**Adjustment of biaxial strain in the (110) plane to a target mean nearest-neighbour distance in RbBr (rock salt)**

Calculations with PBE, carried out in Quantum ESPRESSO, are used to find the biaxial strain in the (110) plane at which RbBr (rock salt) has a mean nearest-neighbour distance of 3.457 Å, to within 0.003 Å. At settings other than -1.5, 0, +1.5 and +3 %, no runs could be done.

At +1.5 %, the first calculation yields 3.514 Å. It is known that stretching a crystal usually moves its atoms apart. With the current value too high, the search therefore moves to 0 %, where the result is 3.507 Å.

The direction was correct, the step too small. Continuing to -1.5 % gives 3.455 Å. Since this value satisfies the tolerance, the search terminates after three runs. Interpolating between the calculated points, exactly 3.457 Å would be reached at about -1.44 %.